This section identifies which of 10 crystals that contain aluminium reaches a Young's modulus of 247 GPa to within 6 GPa. Each candidate is calculated in turn with SevenNet-0 in SevenNet.

The following table lists the formation energy of the candidates, taken from earlier calculations.

| candidate | formation energy (eV/atom) |
|---|---|
| LaTiAl2O6 (P-3m1) | -2.9316 |
| Hf3AlC (Pm-3m) | -0.6529 |
| Zr10Al3Sn3 (P-62m) | -0.4841 |
| Al4SiO8 (C2/m) | -2.9451 |
| Al5In3O12 (P1) | -2.4009 |
| K2Al2TeSO2 (Pmm2) | -1.5201 |
| Al4Ni3Ru (P4/mmm) | -0.7109 |
| AlGaIn3P5 (C222_1) | -0.3285 |
| Al6AsP5 (P3m1) | -0.6188 |
| Al5Ni4Cu (C2/m) | -0.5683 |

The choice of candidates follows a trend from earlier results for crystals that contain aluminium: a higher formation energy mostly comes with a lower Young's modulus.

1. The first candidate is AlGaIn3P5, with a calculated Young's modulus of 75 GPa.
2. The value is too low. We therefore turn to Al4SiO8, whose formation energy is lower at -2.9451 eV/atom, and obtain 248 GPa.

With a result matching 247 GPa, this crystal is the one sought, identified after two runs.